### Screening crystals that contain hafnium by density

I look for a density of 6.70 g/cm³, within 0.20 g/cm³, among 14 crystals that contain hafnium. The calculations are done with PBE in the unnamed plane-wave code, one crystal at a time. For every candidate the mean atomic mass is known in advance, as the following table shows.

| candidate | mean atomic mass (u) |
|---|---|
| HfPdSe2 (P4/mmm) | 111 |
| Hf4Te (P6/mmm) | 168 |
| Hf3S5 (C2/m) | 87 |
| HfTa (Cmcm) | 180 |
| HfSiO4 (I4_1/amd) | 45 |
| Hf2H (R-3m) | 119 |
| LiHf3Si (Pm-3m) | 114 |
| Hf3N4 (Pm-3m) | 84 |
| Hf7Cl (P-6m2) | 161 |
| Hf2SeS3 (P6/mmm) | 89 |
| HfSnO4 (Cmmm) | 60 |
| Hf4Si (I4/mmm) | 148 |
| Hf2B (P6/mmm) | 123 |
| Hf3H2 (P-3m1) | 107 |

I rely on a pattern seen earlier for crystals that contain hafnium: those with a higher mean atomic mass mostly show a higher density.

For Hf7Cl, the first candidate, I find 12.34 g/cm³. That is too high, so I turn to a crystal with a lower mean atomic mass: Hf3N4, at 84 u. It gives 11.10 g/cm³. Since the value lies above the target, I choose a crystal with a lower mean atomic mass. This is HfSiO4 (45 u), which gives 6.76 g/cm³. That is within the tolerance, so this is the crystal I was looking for.